Which of 11 crystals that contain silicon has an elastic constant C33 of 175.68 GPa, within 10.00 GPa? We calculate the elastic constant C33 one candidate at a time with PET-OMat-S in UPET. The following table gives the volume per atom of the candidates, taken from earlier calculations.

```
candidate     structure  volume per atom (Å³)
Si4PbC5            P3m1                11.931
Ni3Pt2Si3Ge2       P3m1                15.508
MoSiC2           P6_3mc                11.616
CoNi3Si2          P-3m1                10.835
Mn3Fe3Si2         P-6m2                11.255
CoPtRuSi6          P3m1                14.764
CoNi7Si4          P-3m1                10.893
Ta3Si5           P4/mmm                15.257
PtW2Si5          P4/mmm                14.309
HfNiSi2          P4/mmm                14.337
Hf3Si3N8             R3                11.845
```

For crystals that contain silicon, earlier results link a larger volume per atom to a lower elastic constant C33 in most cases, and we pick candidates accordingly. We begin with MoSiC2 and obtain an elastic constant C33 of 415.14 GPa. Since the value is too high, we try Ni3Pt2Si3Ge2, which has a larger volume per atom (15.508 Å³). It gives 164.31 GPa. Fitting a straight line to the last two results gives about 15.332 Å³ for the volume per atom. The closest candidate left is Ta3Si5 (15.257 Å³), which yields 236.86 GPa. After three runs, no remaining candidate has a volume per atom between 15.257 Å³ and 15.508 Å³, which is where the results and the search rule put the wanted crystal. The closest result comes from Ni3Pt2Si3Ge2, with 164.31 GPa.